Using PBEsol+D3 in SIESTA 5.4.2, I calculate the lattice parameter c of 8 crystals of space group Amm2 one by one until one comes to 10.01 Å, within 0.10 Å. I list the known mean atomic mass for each candidate here.

```
candidate   mean atomic mass (u)
Ga2In2SbP3                    73
NaLiMg2F6                     19
In4SbAs3                     101
Mg3CdO4                       31
SnH5CI3N2                     45
MgSn3O4                       56
AlGa3Bi2P2                    90
Mg3CdSe4                      63
```

I choose the candidates using a trend from earlier results: among crystals of space group Amm2, the lattice parameter c is mostly larger where the mean atomic mass is higher.

I begin the search with NaLiMg2F6 and obtain 9.68 Å. This is too low, so I take a crystal with a higher mean atomic mass next: Mg3CdO4, whose mean atomic mass is 31 u. It gives 8.20 Å. This does not follow the rule of thumb: the result for Mg3CdO4 is further from the target. So mean atomic mass is not everything, and the search goes on. I need a higher value, so I go to a crystal with a higher mean atomic mass. For Mg3CdSe4, with 63 u, I get 10.05 Å. It matches the target of 10.01 Å within the tolerance, so this is the crystal I was looking for.